Finding a wanted band gap among crystals of space group P6_3/mmc

This search asks which of 13 crystals of space group P6_3/mmc reaches a band gap of 2.310 eV, within 0.200 eV. The band gap is computed for a single candidate at each step, with LDA in ABINIT 10.8.3. We took structures that had already been relaxed with PBE. Below, each candidate is listed with its mean atomic mass, which we already know.

| candidate | mean atomic mass (u) |
|---|---|
| TaC | 96.5 |
| CsMgCl3 | 52.7 |
| YAgO2 | 57.2 |
| Si | 28.1 |
| Ge | 72.6 |
| ScAgO2 | 46.2 |
| GaAgO2 | 52.4 |
| RbMgCl3 | 43.2 |
| AgBiO2 | 87.2 |
| LiBeBi | 75.0 |
| Pt2Si3 | 94.9 |
| Sn2SN2 | 59.5 |
| InBiO2 | 88.9 |

We let earlier results for crystals of space group P6_3/mmc guide the choice. In those, the ones with a higher mean atomic mass mostly have a smaller band gap.

The search begins with InBiO2, which gives 0.000 eV. We need to go up, so we try a lower mean atomic mass: Sn2SN2 at 59.5 u, which gives 0.000 eV. That is too low, so the next candidate should have a lower mean atomic mass: RbMgCl3, with 43.2 u. It gives 4.471 eV. The last two results, joined by a straight line, call for a mean atomic mass of about 51.1 u. We take GaAgO2, the nearest remaining match at 52.4 u, and get 0.542 eV. From a straight line through the last two points, the target should sit at a mean atomic mass of about 48.3 u. ScAgO2, at 46.2 u, is the closest one left and gives 2.113 eV. With this result within the tolerance, we have found our crystal after five runs in total.